We looked for the strain along [001] under uniaxial stress at which CaWO4 (I4_1/a) has a uniaxial stress of −1.98 GPa, to within 0.30 GPa, using r2SCAN in VASP 6.6.1. Only the settings -3, -1.5, +1.5 and +3 % were available for the runs.

Starting at +1.5 %, we obtained 1.64 GPa.

Because more stretching needs more tensile stress and the last result was too high, the next setting followed directly: −3 %. Its run gave −3.77 GPa.

From a linear estimate through the last two runs, the target lay at about −1.5 %. We ran the nearest available setting, −1.5 %, and got −1.79 GPa.

It lay within the tolerance, and the search stopped there.